### Adjustment of pressure to reach a set volume per atom for MgCu2 (cubic Laves)

The aim was to find the pressure at which the volume per atom of MgCu2 (cubic Laves) reached 13.21 Å³, within 0.06 Å³. This was determined by calculations with PBEsol in the unnamed code. At no setting other than 0, 3, 6, 9 and 12 GPa was a run possible.

At 0 GPa, the starting point, the result was 13.90 Å³. It was known that pressure lowers the volume per atom. As the value was too high, 3 GPa was chosen next, and it gave 13.54 Å³. A linear estimate from the last two runs gave about 5.7 GPa, and the calculation was therefore made at 6 GPa, the nearest setting, yielding 13.22 Å³. This met the tolerance, and the search stopped after three runs.